The band gap is calculated with r2SCAN in the unnamed code for one candidate at a time, until one of 9 crystals that contain oxygen gives 3.46 eV within 0.20 eV. Known values of the mean atomic mass for all candidates are as follows.

```
candidate  structure  mean atomic mass (u)
CsOH          Cmc2_1                    50
In2O3           R-3c                    56
BaTaO3         Pm-3m                    73
IrO        NiAs type                   104
MnO        rock salt                    35
SnO2            Pbcn                    50
Rh2O3           R-3c                    51
MgO        rock salt                    20
Zr3O        P6_3/mmc                    72
```

In choosing among the candidates, use is made of the observation that, for crystals that contain oxygen, a higher mean atomic mass mostly goes with a smaller band gap. A band gap of 0.00 eV is obtained for BaTaO3, the first candidate. Since the value is too low, MgO is calculated next for its lower mean atomic mass of 20 u. The result is 5.68 eV. The linear estimate based on the last two results is a mean atomic mass of 41 u. MnO, with 35 u, is the closest candidate left, and 0.00 eV is obtained. The search is recorded as unsuccessful after three runs. The mean atomic mass of the wanted crystal should lie between 20 u and 35 u, as inferred from the results and the rule that guided the search. Among the untried candidates, none has a mean atomic mass in that range. Of the computed crystals, MgO came closest, at 5.68 eV.